For TiAl3 (I4/mmm) I look for the thickness of a film with (100) faces at which the density of states near the Fermi level comes to 0.628 states/eV per atom, within 0.020 states/eV per atom, using PBE calculations in VASP. Keep in mind that the only settings I am able to compute are 3.9, 5.8, 7.8 and 9.7 Å.

Starting at 3.9 Å, I find 0.938 states/eV per atom. My first run used a setting at one end of the range, and the value came out too high. That leaves settings on one side only, so I try 5.8 Å next, which gives 0.694 states/eV per atom. The last step went the right way but not far enough, so I go on to 9.7 Å. This gives 0.493 states/eV per atom. With the target somewhere between the results at 5.8 Å and 9.7 Å, I choose 7.8 Å next. There I get 0.631 states/eV per atom. That is within the tolerance, so I stop here.